### Finding the biaxial strain in the (110) plane at which TiCo2Ir (P4/mmm) reaches a target density of states near the Fermi level

We sought the biaxial strain in the (110) plane at which the density of states near the Fermi level of TiCo2Ir (P4/mmm) reaches 1.062 states/eV per atom, within 0.004 states/eV per atom, using PBEsol calculations in CP2K. Within this study, runs can be made at -1, -0.5, 0, +0.5 and +1 % and at no other setting.

Starting from 0 %, we obtain 1.074 states/eV per atom. A second run at −1 %, made because the first value was too high and the direction not yet known, yields 1.035 states/eV per atom.

From a straight line through the two most recent points, the target lies at roughly −0.31 %. At −0.5 %, the closest setting available, we obtain 1.053 states/eV per atom. Linear interpolation between the results for the adjacent settings −0.5 % and 0 % reaches the target of 1.062 states/eV per atom at about −0.29 %, but no available setting lies there. Both results fall outside the tolerance, and the closer one, 1.053 states/eV per atom, belongs to −0.5 %.

In the following table, the runs are collected in the order in which they were carried out.

```
strain (%)  DOS within 0.2 eV of the Fermi level (states/eV per atom)
0                                                               1.074
−1                                                              1.035
−0.5                                                            1.053
```